The search covers 11 crystals of two elements. Target: a minimum direct gap of 3.416 eV, within 0.300 eV. Each candidate is calculated in turn, with LDA in GPAW. Structure relaxation used a different method: HSE06.

Below, each candidate appears with its known mean atomic mass.

```
candidate,structure,mean atomic mass (u)
PbS2,Fd-3m,90.44
ZrO2,rutile,41.07
SiO2,rutile,20.03
MgTe,P4_2/mnm,75.95
ZnTe,P6_422,96.49
SiSn,P6_3mc,73.40
SiO2,C2/m,20.03
BeS,P4_2/mnm,20.54
SiO2,I-42d,20.03
SiO2,I4_1/amd,20.03
Mg2C3,Pnnm,16.93
```

For crystals of two elements, mean atomic mass and minimum direct gap tend to move in opposite directions. Earlier results show a higher mean atomic mass mostly paired with a smaller minimum direct gap. This steers the choice.

The opening candidate, SiO2 (I4_1/amd), yields 6.851 eV. The value lies above the target. A candidate with a higher mean atomic mass is needed. SiSn, at 73.40 u, gives 0.258 eV. The linear estimate calls for a mean atomic mass near 47.84 u. The closest remaining candidate is ZrO2, with 41.07 u. The result is 3.538 eV. This crystal fits the requirement. No further candidates are needed.